Screening crystals of two elements for a prescribed band gap

Among 8 crystals of two elements, one is to be found whose band gap equals 10.3 eV within a tolerance of 0.1 eV. The candidates are calculated one after another, with GLLB-SC in GPAW. Prior to these calculations, each crystal structure was relaxed with PBEsol.

For all candidates, the mean atomic mass is known in advance. The values are as follows.

```json
[
  {"candidate": "CdSe", "structure": "wurtzite", "mean atomic mass (u)": 96},
  {"candidate": "SiGe", "structure": "Pmma", "mean atomic mass (u)": 50},
  {"candidate": "GaP", "structure": "R-3m", "mean atomic mass (u)": 50},
  {"candidate": "SiO2", "structure": "P1", "mean atomic mass (u)": 20},
  {"candidate": "Si5Ge", "structure": "Pm", "mean atomic mass (u)": 36},
  {"candidate": "TiO2", "structure": "rutile", "mean atomic mass (u)": 27},
  {"candidate": "AlP", "structure": "wurtzite", "mean atomic mass (u)": 29},
  {"candidate": "PbH2", "structure": "Pnma", "mean atomic mass (u)": 70}
]
```

For crystals of two elements, earlier results indicate that the band gap is mostly smaller where the mean atomic mass is higher. This trend is used in choosing the next candidate.

For AlP, taken first, the band gap comes out as 3.3 eV.

The value lies below the target. A candidate with a lower mean atomic mass is therefore needed, and SiO2, with 20 u, is calculated, giving 10.3 eV.

This crystal meets the target within the tolerance, and no further candidates are examined after two runs.